We want to find the share of Hf replaced by Nb at which the film height of HfTeSe (sheet) reaches 3.372 Å, within 0.009 Å. We answer this with calculations using PBEsol in GPAW. Only the following settings are possible for the runs: 0, 8.33, 14.29 and 25 %.

At 8.33 %, the first run gives 3.391 Å. The result is too high. One run is not enough to show the direction. So we also run at 25 %, which gives 3.446 Å. A linear estimate from the last two runs gives about 2.6 %. The closest setting we have is 0 %. The run there gives 3.346 Å. The settings 0 % and 8.33 % are neighbours. The target of 3.372 Å lies between their results. Neither result is within the tolerance. The closest one is 8.33 %, with 3.391 Å. A straight line between the two results reaches the target at about 4.8 %.